### Selecting from films that contain aluminium by surface energy

Sought is the one among 13 films that contain aluminium whose surface energy equals 0.58 J/m² within 0.06 J/m². Each candidate is calculated in turn with PET-MAD-S 1.6+D3(BJ) using UPET.

Listed below is the mean nearest-neighbour distance for each candidate, as found in earlier calculations.

| candidate | crystal structure | film | mean nearest-neighbour distance (Å) |
|---|---|---|---|
| Al4RuOs(100) | C2/m | 16.7 Å | 2.576 |
| AlGa2P3(100) | I-4m2 | 5.8 Å | 2.326 |
| ZnAlPS(11-20) | R3m | 9.6 Å | 2.285 |
| AlIn4Sb5(100) | Imm2 | 9.1 Å | 2.747 |
| AlIn4Sb2P3(11-20) | R3m | 4.3 Å | 2.503 |
| AlGaSe3(010) | Cm | 7.6 Å | 2.367 |
| ScAl2InN4(11-20) | R-3m | 4.6 Å | 2.028 |
| AlGa4As5(11-20) | R3m | 6.0 Å | 2.431 |
| LiAlO2(001) | P4_12_12 | 6.3 Å | 1.732 |
| AlP(10-10) | wurtzite | 16.7 Å | 2.331 |
| Al4BSb5(100) | Imm2 | 6.3 Å | 2.492 |
| Li5AlO4(010) | Pmmn | 12.8 Å | 1.817 |
| Al2GaAs2P(010) | Cm | 4.0 Å | 2.336 |

Guiding the choice is a trend seen in earlier results for films that contain aluminium: a larger mean nearest-neighbour distance mostly goes with a lower surface energy.

1. A first calculation, for Al2GaAs2P(010), yields a surface energy of 0.81 J/m².
2. With the value above the target, AlGa4As5(11-20) is tried next for its larger mean nearest-neighbour distance of 2.431 Å. The result is 0.91 J/m².
3. The result for AlGa4As5(11-20) moved away from the target, against the rule of thumb, so the mean nearest-neighbour distance is not all that counts. The search continues. The next candidate, Al4RuOs(100), has a larger mean nearest-neighbour distance (2.576 Å), as the last result was too high. It gives 2.14 J/m².
4. Contrary to the rule of thumb, the result for Al4RuOs(100) is further from the target. The mean nearest-neighbour distance alone does not settle the matter, and the search proceeds. The next candidate, AlIn4Sb5(100), has a larger mean nearest-neighbour distance (2.747 Å), as the last result was too high. It gives 0.60 J/m².

Since the result falls within the tolerance of the target, this crystal is the answer and the search ends.